Among 9 crystals of the Cu3Au type that contain palladium, which one has a Debye temperature of 386.94 K, to within 3.00 K? Candidates are calculated one after the other with SevenNet-l3i5 in SevenNet. Values of the mean nearest-neighbour distance from earlier calculations are available for each candidate and are shown in the table below.

```
candidate	mean nearest-neighbour distance (Å)
Pd3Ir	2.78
AuPd3	2.83
Mn3Pd	2.56
ScPd3	2.84
TiPd3	2.78
Pd3Rh	2.78
Pd3Ru	2.77
Ni3Pd	2.58
FePd3	2.76
```

In earlier results for crystals of the Cu3Au type that contain palladium, those with a larger mean nearest-neighbour distance have mostly shown a lower Debye temperature. The search makes use of this relation when selecting candidates.

The first calculation is carried out for Ni3Pd and yields a Debye temperature of 370.33 K.

Since the result falls short of the target, the next candidate should have a smaller mean nearest-neighbour distance. Mn3Pd, at 2.56 Å, is selected and yields 386.42 K.

This is the crystal that was sought, and the search concludes here.